Among 15 films that contain barium, a crystal is sought whose ionisation energy equals 4.163 eV, within 0.100 eV. Each candidate is calculated in turn with PBE in Quantum ESPRESSO 7.5. For each candidate, the band gap is known from earlier calculations and is given here.

```
candidate         crystal structure                    film  band gap (eV)
BaSeO4(100)                    Pnma                   9.2 Å            3.6
BaSn2PbO6(100)                I-42m                   5.8 Å            2.0
BaSr2MgO4(11-20)                  –  8 Å, Mg at the surface            1.7
Ba2YNbO6(110)                 Fm-3m                   6.0 Å            2.2
Ba2CaMoO6(110)                Fm-3m                   6.0 Å            2.5
Ba3Cd2Sb4(010)                 C2/m                   4.9 Å            0.5
BaCd2Sb2(11-20)               P-3m1                   9.7 Å            0.7
BaF2(111)                  fluorite                  10.8 Å            6.1
BaSrF4(11-20)                  R-3m                   6.4 Å            5.2
BaLaGaO4(100)                  I4mm                   4.0 Å            2.6
BaSrH4(101)                  P4/mmm                  14.1 Å            1.3
Ba2SO(11-20)                   P3m1                   4.6 Å            2.1
BaO2(001)                    I4/mmm                  10.4 Å            2.5
BaCuP(11-20)               P6_3/mmc                   6.3 Å            0.4
BaSrCl2F2(110)                 Imma                   6.5 Å            5.0
```

Among films that contain barium, a larger band gap has mostly gone with a higher ionisation energy in earlier results. The choice of candidate follows this.

As a starting point, BaF2(111) is calculated, giving an ionisation energy of 7.240 eV. Because the last result is too high, BaSr2MgO4(11-20) is chosen next for its smaller band gap, 1.7 eV. It yields 3.790 eV. Joining the last two results by a straight line gives a band gap of roughly 2.2 eV for the target. With a band gap of 2.2 eV, Ba2YNbO6(110) is the closest of those left, and its result is 5.011 eV. From a straight line through the two latest points, a band gap of about 1.9 eV is expected to meet the target. Next comes BaSn2PbO6(100), whose band gap of 2.0 eV is the closest available, with a result of 4.916 eV. The search ended without a match. Based on the results gathered and the rule that guided the search, the wanted crystal was expected to have a band gap between 1.7 eV and 2.0 eV, yet none of the untried candidates fell within that range. The closest result was that of BaSr2MgO4(11-20), at 3.790 eV.